From a set of 10 crystals that contain cadmium, a crystal with a band gap of 3.44 eV, within 0.04 eV, is to be found. For this, PBE calculations in GPAW 26.7.0 are carried out on one candidate after another. The table below lists the mean nearest-neighbour distance of each candidate, as obtained in earlier calculations.

| candidate | structure | mean nearest-neighbour distance (Å) |
|---|---|---|
| Cd3Te2S | P-3m1 | 2.9205 |
| Zn2CdSe2S | I-4m2 | 2.4683 |
| AlCdNi6C2 | P4/mmm | 2.0532 |
| ZnCdTe2 | I-42d | 2.7207 |
| InCdAg2 | Pmm2 | 2.9807 |
| CdHg2Te3 | P3m1 | 2.8674 |
| MnCdTe2 | Pmn2_1 | 2.7624 |
| BeCd2HgSe4 | Pm | 2.4680 |
| CaCdC2O6 | R-3 | 1.5096 |
| SrCdP | P-6m2 | 2.8653 |

Earlier results show a trend for crystals that contain cadmium: those with a larger mean nearest-neighbour distance mostly have a smaller band gap. Candidates are chosen with this in mind.

For MnCdTe2, the first candidate, the result is 0.39 eV.

This is below the target, so a crystal with a smaller mean nearest-neighbour distance is taken next. The choice is CaCdC2O6, whose mean nearest-neighbour distance is 1.5096 Å, and it gives 3.43 eV.

This satisfies the tolerance, so the crystal is the one sought. The search required two runs in total.